The aim was to find the biaxial strain in the (10-10) plane at which the minimum direct gap of Si3N4 (P31c) reached 6.08 eV, within 0.01 eV. This was determined by calculations with HSE06@PBE in GPAW. The crystal structures had been relaxed beforehand with PBE. No settings other than -2.4, -1.6, -0.8 and 0 % could be used for the runs.

Starting at 0 %, the calculation gave a value of 6.16 eV.

Because the opening run sat at an extreme of the range and its result exceeded the target, the search continued from the one side left open. Setting −0.8 % was tried next and yielded 6.08 eV. This met the target of 6.08 eV within the tolerance, and no further runs were made.